Calculations with MACE-MPA-0 in MACE are used to search 9 crystals of space group R3m that contain lead for one with an elastic constant C13 of 28 GPa, within 1 GPa. Only one candidate is calculated at a time.

Earlier calculations provide the volume per atom for every candidate, as given in the following table.

```
candidate     volume per atom (Å³)
Zr3Sn2Pb5O15                  15.0
In4SiPb                       28.3
Li4ZnRh2Pb                    15.2
GePb5C4                       21.0
Ge9Pb                         25.0
HgPbTeS                       36.1
Ge2Sn5Pb3                     35.2
SiSn2Pb                       32.8
Li4CdRh2Pb                    16.3
```

Among crystals of space group R3m that contain lead, a larger volume per atom has mostly been found to go with a lower elastic constant C13. The choice of candidates is guided accordingly.

The first candidate is HgPbTeS, and its elastic constant C13 is found to be 17 GPa.

Since the result falls short of the target, the next candidate should have a smaller volume per atom. In4SiPb is chosen (28.3 Å³), and 31 GPa is obtained.

This is too high, so a crystal with a larger volume per atom is taken next: SiSn2Pb, whose volume per atom is 32.8 Å³. It gives 28 GPa.

Since the target of 28 GPa is met within the tolerance, this crystal is taken as the answer.